# Finding a crystal with a chosen defect formation energy among indium vacancies in crystals that contain arsenic

Among 13 indium vacancies in crystals that contain arsenic, we look for one with a defect formation energy of 1.125 eV within 0.060 eV, calculating the defect formation energy with MACE-MPA-0 in MACE for one candidate at a time.

For each candidate, the outward shift of the neighbours is already known from earlier calculations:

```
candidate   crystal structure                                                defect  mean outward shift of neighbours (Å)
Ga2In3As5                Imm2            In vacancy (site 1 of 2), cell of 29 atoms                                −0.344
GaIn2SbAs2               P3m1            In vacancy (site 4 of 4), cell of 35 atoms                                −0.478
In3AsP2                  P3m1            In vacancy (next to 4 P), cell of 23 atoms                                −0.171
In3As2P                  Imm2   In vacancy (next to 3 As and 1 P), cell of 29 atoms                                −0.261
Al2InAsP2                Imm2                          In vacancy, cell of 29 atoms                                −0.305
Al3InAs4                 Amm2                          In vacancy, cell of 31 atoms                                −0.359
AlIn2As3                I-4m2                          In vacancy, cell of 29 atoms                                −0.340
Ga2In2AsP3                R3m   In vacancy (next to 1 As and 3 P), cell of 31 atoms                                −0.279
GaIn3As4                P-43m                          In vacancy, cell of 31 atoms                                −0.295
In4SbAs2P                  Pm  In vacancy (next to 3 As and 1 Sb), cell of 31 atoms                                −0.650
AlInSbAs                 P3m1                          In vacancy, cell of 35 atoms                                −0.256
In4AsP3                  Amm2   In vacancy (next to 1 As and 3 P), cell of 31 atoms                                −0.218
In3SbAsN                 P3m1  In vacancy (next to 1 As and 3 Sb), cell of 23 atoms                                −0.488
```

The choice follows a trend from earlier results for indium vacancies in crystals that contain arsenic: where the outward shift of the neighbours is larger, the defect formation energy is mostly higher as well.

We begin with the In vacancy in GaIn3As4, which gives 1.873 eV. The value exceeds the target, so we move to the In vacancy in GaIn2SbAs2, whose outward shift of the neighbours of −0.478 Å is smaller. It gives 1.083 eV. With this value within the tolerance, the search has found its crystal after two runs.